Reaching a chosen in-plane stress in Pb4TeSe2S (C2/m) by adjusting the biaxial strain in the (001) plane

We determine the biaxial strain in the (001) plane at which the in-plane stress of Pb4TeSe2S (C2/m) reaches -1.5 GPa within 0.1 GPa, using PBEsol calculations in VASP 6.6.1. Runs are available at -1.5, -0.75, +0.75 and +1.5 % and at no intermediate values.

A first calculation at +1.5 % returns 1.4 GPa. Physical reasoning sets the next step: more stretching needs more tensile stress. As the value is too high, the search continues at +0.75 % and obtains 0.7 GPa. A straight line through the last two runs reaches the target near -1.61 %. The nearest available setting, -1.5 %, gives -1.5 GPa. This lies within the tolerance of the target, so the search ends after three runs.